For AlRu (CsCl type), we search for the pressure that gives a lattice parameter a of 2.975 Å, within 0.003 Å. Each run uses PET-OMat-S in UPET 0.3.1. We pick the answer from 0, 3, 6 and 12 GPa, because those are the only settings we can run.

Our first run uses 12 GPa and returns 2.951 Å. So far the result is too low. We know that pressure usually shortens the lattice parameters, so the next run uses 3 GPa and gives 2.990 Å.

Fitting a straight line to the last two runs puts the target near 6.5 GPa. We take 6 GPa, the closest setting, which yields 2.976 Å. That is close enough to the target of 2.975 Å, and the search ends.

All runs from this page appear in the following table in the order in which they were made.

```
pressure (GPa)  a (Å)
12              2.951
3               2.990
6               2.976
```